**Search over biaxial strain in the (100) plane for a chosen volume per atom of YBiSeO2 (Cmcm)**

The question is which biaxial strain in the (100) plane brings the volume per atom of YBiSeO2 (Cmcm) to 18.34 Å³, within 0.05 Å³. Each run uses r2SCAN in the unnamed plane-wave code. Only the settings -1.2, 0, +1.2 and +2.4 % are available for runs.

The search starts at −1.2 % and gets 17.68 Å³. It is known that stretching a crystal usually gives it more volume. With the current value too low, the next setting is 0 %, giving 17.99 Å³.

The last two runs, joined by a straight line, point to about +1.4 %. +1.2 % is the closest available and gives 18.31 Å³. That is close enough to 18.34 Å³, within tolerance, so no further run is made.